Finding a crystal with a chosen formation energy among crystals that contain selenium

Which of these 11 crystals that contain selenium has a formation energy of −1.49 eV/atom, to within 0.02 eV/atom? To find out, we calculate the formation energy for one candidate at a time, using PBE in VASP. The following table gives the mean atomic mass of each candidate. These values are known before the search begins.

```
candidate	structure	mean atomic mass (u)
MgSn2Pb2Te2Se3	Cm	116.82
MgZnSe2	Cmmm	61.91
HfVSe4	P4/mmm	90.89
CdPtSe2	P-3m1	116.36
Na3Tl2Ag3Se4	Cm	93.10
Cd6Te4SeS	C222	107.99
Sn4Se7S	R3m	88.31
Cr2CdSe4	spinel	76.04
Cd3PbSe4	R3m	107.54
Sr2PtSeO6	I4/m	54.53
Ta2Se5	Pmm2	108.11
```

When we choose among the candidates, a pattern from earlier results helps. In crystals that contain selenium, those with a higher mean atomic mass mostly also have a higher formation energy.

1. To begin, we calculate HfVSe4 and obtain a formation energy of −0.65 eV/atom.
2. Since the value exceeds the target, the next candidate should have a lower mean atomic mass. The calculation for Sr2PtSeO6, whose mean atomic mass is 54.53 u, gives −1.50 eV/atom.

That is within the tolerance, which means we have found the crystal we wanted.